Among 12 single layers, we searched for one with an ionisation energy of 7.42 eV to within 0.06 eV. Each candidate was calculated in turn with r2SCAN as implemented in GPAW. All structures were first relaxed with PBE, a method other than the one used here.

Earlier calculations provide the band gap for every candidate. These values are given in the following table.

| candidate | band gap (eV) |
|---|---|
| GaS | 2.80 |
| CrCl3 | 2.51 |
| ZrS2 | 1.53 |
| TiS2 | 0.27 |
| Si4Sn2As3P3 | 1.89 |
| CuAuCl2O4 | 1.01 |
| VTe2 | 0.35 |
| GaGeBiSe4 | 0.74 |
| HfS2 | 1.65 |
| V3ReS8 | 0.35 |
| ZrHfSe2S2 | 0.86 |
| Cu2ReBr6 | 0.93 |

Earlier results for single layers show that those with a larger band gap mostly have a higher ionisation energy. This trend guides the choice of candidates.

1. We started with CuAuCl2O4, which gave 7.13 eV.
2. To raise the result, the next candidate needed a larger band gap. ZrS2, with 1.53 eV, gave 6.80 eV.
3. For ZrS2, the result went in the wrong direction. The band gap alone therefore does not settle the outcome. With the result below the target, we turned to CrCl3, whose band gap of 2.51 eV is larger. It yielded 7.45 eV.

It is therefore the crystal that was looked for. The search required three runs.